# How strain along [001] under uniaxial stress controls the volume per atom of MgZn2O3 (Imm2)

Goal of this search: a volume per atom of 12.370 Å³ for MgZn2O3 (Imm2), with a tolerance of 0.004 Å³. The setting varied is strain along [001] under uniaxial stress. Calculations use SevenNet-0 in SevenNet. Only a limited set of settings is available. It consists of -2.4, -1.2, 0, +1.2 and +2.4 %.

At +2.4 %, the first run gives 12.425 Å³. Our value is too high. Because stretching a crystal usually gives it more volume, the search moves toward 0 %. That run gives 12.380 Å³. Right direction, too short a step. We go on to -1.2 % and get 12.358 Å³. Between -1.2 % and 0 % lies the target, 12.370 Å³. These two settings are neighbours. Yet neither result is within the tolerance. The nearer one is 0 %, giving 12.380 Å³. Drawing a straight line between them, the target is reached at about -0.5 %.